# The strain along [0001] under uniaxial stress at which BaTiO3 (R3m) reaches a target birefringence

For BaTiO3 (R3m), we search for the strain along [0001] under uniaxial stress that gives a birefringence of -0.1572 within 0.0009. The calculations use PBE in VASP 6.6.1. Only the settings -2, -1, 0, +1 and +2 % are open to calculation.

A first calculation at 0 % gives -0.1464.

This lies above the target, and a single run does not show which way to go, so we make a second run at +2 %, which gives -0.1577. The result meets the target within the tolerance, and the search stops after two runs.